Here the search runs over 9 crystals of space group I-4m2 that contain oxygen. The aim is an elastic constant C44 of 66.84 GPa, within 2.00 GPa, and each candidate is calculated separately with PBEsol in VASP.

The following table gives, for each candidate, the mean nearest-neighbour distance obtained in earlier calculations.

```
candidate	mean nearest-neighbour distance (Å)
Li2ScInO4	2.1267
MgZn4O5	1.9725
ScTaO4	1.9906
YTaSi2O8	1.7218
Zn2CdO3	2.0149
SnSiO4	1.8337
TaVO4	1.9751
LaTaSi2O8	1.7443
ScTaSi2O8	1.7040
```

Within crystals of space group I-4m2 that contain oxygen, earlier results show a larger mean nearest-neighbour distance mostly paired with a lower elastic constant C44, and this is what guides the choice here. Starting with TaVO4, we find an elastic constant C44 of 37.07 GPa. Since the value is too low, the next candidate is SnSiO4, with a smaller mean nearest-neighbour distance of 1.8337 Å. Its result is 68.44 GPa. With this, the crystal that matches the target of 66.84 GPa has been found.